**Which of the crystals of space group F-43m has the maximum lasting d-shell moment we want**

Out of 10 crystals of space group F-43m, we want the one with a maximum lasting d-shell moment of 2.473 μB, give or take 0.100 μB. Each candidate gets its own PBEsol+DMFT run in w2dynamics 1.1.5 on the bands of Quantum ESPRESSO 7.5. Structures first, then these numbers. The structures were relaxed with r2SCAN. The DMFT results are for the paramagnetic state at 600 K.

The table below shows the maximum instantaneous d-shell moment for each candidate. We have these from earlier calculations.

<table>
<tr><th>candidate</th><th>max. instantaneous moment of a d shell (μB)</th></tr>
<tr><td>Mn2AlCo</td><td>3.418</td></tr>
<tr><td>FeCoRuGe</td><td>2.834</td></tr>
<tr><td>Fe2CoSi</td><td>2.668</td></tr>
<tr><td>TiTaIrMo</td><td>1.667</td></tr>
<tr><td>Mn2CoSi</td><td>3.098</td></tr>
<tr><td>TiCu4Pt</td><td>1.643</td></tr>
<tr><td>TiMnAlPt</td><td>1.752</td></tr>
<tr><td>LiCoIrSi</td><td>1.347</td></tr>
<tr><td>MnCoRhGe</td><td>3.817</td></tr>
<tr><td>ZrZnNi4</td><td>1.003</td></tr>
</table>

In crystals of space group F-43m, earlier results link the two. A larger maximum instantaneous d-shell moment mostly means a larger maximum lasting d-shell moment. We let that steer the choice.

Let's begin with FeCoRuGe. We get 2.652 μB. That's above the target. We go for a smaller maximum instantaneous d-shell moment: TiMnAlPt, with 1.752 μB. Result: 0.144 μB. From the last two points, a straight line gives a maximum instantaneous d-shell moment of roughly 2.757 μB. Fe2CoSi is closest among the rest, at 2.668 μB. We get 2.432 μB. That is close enough to 2.473 μB. We are done after three runs.